The task is to find the strain along [11-20] under uniaxial stress at which the maximum zone-centre phonon frequency without LO shift of GaN (wurtzite) reaches 660.2 cm⁻¹, within 0.5 cm⁻¹, using PBE calculations in the unnamed plane-wave code. Runs are possible at -1.2, 0, +1.2 and +2.4 % only, so the answer has to be one of these settings.

A first run is made at 0 % and gives 656.4 cm⁻¹. The result lies below the target. To find out which way to move, the next run is made at +2.4 %, which gives 650.1 cm⁻¹. The last two runs, joined by a straight line, point to about -1.4 %. The run is made at -1.2 %, the nearest available setting, with a result of 659.9 cm⁻¹. This is within the tolerance, and the search ends after three runs.